**The share of Br replaced by Cl at which AgBr (zinc blende) reaches a given volume per atom**

For AgBr (zinc blende), the question is which share of Br replaced by Cl brings the volume per atom to 29.6 Å³, within 0.2 Å³. Runs with PET-MAD-S 1.6 in UPET 0.3.1 settle it. Calculations are available only at the following settings: 0, 25, 75 and 100 %.

The first run, at 75 %, gives 27.8 Å³. Since the value is too low and a single run gives no direction, a further run follows at 25 %. It gives 29.6 Å³. This is close enough to the target, and no further run is needed.